The question was which biaxial strain in the (10-10) plane brings the strain normal to the plane of ZnSiN2 (R3m) to −2.088 %, give or take 0.200 %. I answered it with PBEsol runs in GPAW 26.7.0. We can only run it at -3, -1.5, +1.5 and +3 %.

The starting point was +1.5 %, which gave −1.039 %. We are too high at this point. It is known that a crystal that is stretched in a plane usually gets thinner across it. That points to +3 %, which gives −1.993 %. This lies within the tolerance of the target. The search took two runs.